Among 11 crystals that contain phosphorus, one with a band gap within 0.20 eV of 1.09 eV is sought. Calculations with HSE06@PBE in GPAW are run for one candidate at a time. The geometries come from an earlier relaxation with PBEsol. For each candidate, the table gives the mean atomic mass, which is known beforehand.

```
candidate     structure  mean atomic mass (u)
BaPO3            P2_1/c                 43.26
Al2GaInP4         I-42m                 45.30
In8AsP7            Fmm2                 75.64
Al4GaAs2P3           P1                 42.04
AlGa3In4P8         P3m1                 58.95
AlIn2As2P            Pm                 72.91
Ga5BP6               Cm                 45.44
Sr2PCl             R-3m                 60.42
Al2GaP3           I-4m2                 36.10
LuPO4          I4_1/amd                 44.99
Al2Ga2SbAsP2         C2                 56.51
```

Earlier results for crystals that contain phosphorus show that those with a higher mean atomic mass mostly have a smaller band gap. This guides the choice of candidates.

A first calculation for AlGa3In4P8 yields a band gap of 1.66 eV.

The result exceeds the target. Moving to a higher mean atomic mass, the next candidate is Sr2PCl (60.42 u), which gives 2.21 eV.

Contrary to the rule of thumb, Sr2PCl took the value further from the target. Clearly mean atomic mass does not decide everything, and the search continues. With the result too high, AlIn2As2P follows, having a higher mean atomic mass of 72.91 u. It gives 1.15 eV.

That makes it the crystal sought, and the search stops after three runs.